We sought the biaxial strain in the (11-20) plane at which the band gap of BiFeO3 (R3c) reaches 0.789 eV, within 0.010 eV, using PBEsol calculations in the unnamed plane-wave code. The calculations are limited to -2, -1, 0, +1 and +2 %.

The starting point was 0 %, which gave 0.846 eV. The result exceeded the target. A second run at +1 % was needed to see which way to move, and it gave 0.888 eV. A linear estimate from the last two runs places the target near -1.4 %. We used the nearest available setting, -1 %, and obtained 0.793 eV. This meets the tolerance. In total, the search required three runs.

The runs described in this section are listed below in the order of execution.

| strain (%) | band gap (eV) |
|---|---|
| 0 | 0.846 |
| 1 | 0.888 |
| -1 | 0.793 |